# Finding the pressure that gives ZnCu (CsCl type) the right lattice parameter a

The question is which pressure gives ZnCu (CsCl type) a lattice parameter a of 2.9669 Å, within a tolerance of 0.0040 Å. Each step is a calculation with PBE, carried out in VASP 6.6.1. Because runs can only be performed at 0, 2.5, 5, 7.5 and 10 GPa, the question comes down to choosing among these settings.

The search begins at 10 GPa, where the result is 2.8975 Å. So far the result is too low. Physics offers a guide here: pressure usually shortens the lattice parameters. Following that hint, the next run uses 5 GPa and yields 2.9300 Å.

On a linear estimate, the target lies at about -0.7 GPa. The nearest setting that can be used is 0 GPa, and it gives 2.9691 Å. That is within the tolerance, so the search ends there, after three runs.